We searched 9 crystals that contain gallium for a crystal whose estimated Vickers hardness equals 13 GPa to within 1 GPa, calculating one candidate at a time with PBE in the unnamed code. Earlier calculations had given the formation energy of every candidate. These values are collected in the following table.

| candidate | formation energy (eV/atom) |
|---|---|
| AlGa2As2N (Pm) | −0.255 |
| Al3GaIn2As6 (P3m1) | −0.348 |
| AlGa2InAs4 (Cm) | −0.341 |
| Al3GaIn2N6 (P3m1) | −0.616 |
| GaInSb2 (R3m) | −0.122 |
| Al3GaIn2P6 (P3m1) | −0.435 |
| Al3GaIn2Sb6 (P3m1) | −0.125 |
| GaAlP2 (Pmn2_1) | −0.533 |
| Ga6P5N (P31m) | −0.363 |

Among crystals that contain gallium, earlier results showed that the estimated Vickers hardness was mostly lower where the formation energy was higher, and candidates were chosen accordingly.

The first candidate was GaInSb2, for which the estimated Vickers hardness came out as 3 GPa. The result was too low, so a crystal with a lower formation energy was chosen next: Al3GaIn2N6, with a formation energy of −0.616 eV/atom. It gave 13 GPa. This value agreed with the target of 13 GPa within the tolerance, and the crystal was taken as the one sought.